Goal: find a crystal among 13 crystals that contain strontium with a Debye temperature of 343 K ± 7 K. Each candidate gets its own PET-MAD-S 1.6 run in UPET.

From earlier calculations, the volume per atom of each candidate is already known:

| candidate | structure | volume per atom (Å³) |
|---|---|---|
| Sr3CaHg2Sn2 | P-4m2 | 30.961 |
| SrHfB2C2 | P-3m1 | 10.403 |
| Sr2Al3Ge3PbH3 | R3 | 19.667 |
| Sr2AuPd3Ge4 | C222 | 20.172 |
| Sr2Ag2SbAs | P-6m2 | 26.759 |
| SrCa3Mg8 | P3m1 | 29.515 |
| SrLiN | P4_2/mmc | 18.031 |
| Sr3PbF8 | C2/m | 16.494 |
| Sr2CdPt | R3m | 36.394 |
| NaSrSb | P-62m | 31.699 |
| Na2SrCdSb2 | Pmc2_1 | 29.384 |
| Sr2Ag2PbAs | P-6m2 | 27.612 |
| SrZnF4 | Cmc2_1 | 13.665 |

For crystals that contain strontium, previous results show the Debye temperature is mostly lower where the volume per atom is larger. We use this to pick the next candidate.

1. The first run is for SrHfB2C2: 679 K.
2. Too high. Going to a larger volume per atom, I picked Sr3CaHg2Sn2 (30.961 Å³), which gives 232 K.
3. A straight line through the last two results puts the target at a volume per atom of about 25.856 Å³. Among the remaining candidates, Sr2Ag2SbAs comes nearest, at 26.759 Å³. It gives 247 K.
4. The result is below the target, so the next candidate should have a smaller volume per atom. Sr2AuPd3Ge4 has 20.172 Å³ and comes out at 239 K.
5. With Sr2AuPd3Ge4, the result moved off target despite its volume per atom. The search goes on. Since the value is too low, the next candidate should have a smaller volume per atom. For SrZnF4 (13.665 Å³), the result is 345 K.

That matches the target of 343 K, and the search is done after five runs.